This search targets a band gap of 1.19 eV, within 0.01 eV, for AlGa3InN5 (Cm). The variable is the strain along [100] under uniaxial stress, and PBE calculations in Quantum ESPRESSO supply each value. Runs are available at 0, +1, +2 and +3 % and at no other settings.

At +2 %, the first calculation yields 1.13 eV. We need a second point to find the direction, as the result is too low. At 0 %, the calculation yields 1.24 eV. The two most recent runs define a straight line that meets the target at about +0.9 %. The run at +1 %, the nearest available setting, gives 1.19 eV. With this result inside the tolerance, the search concludes.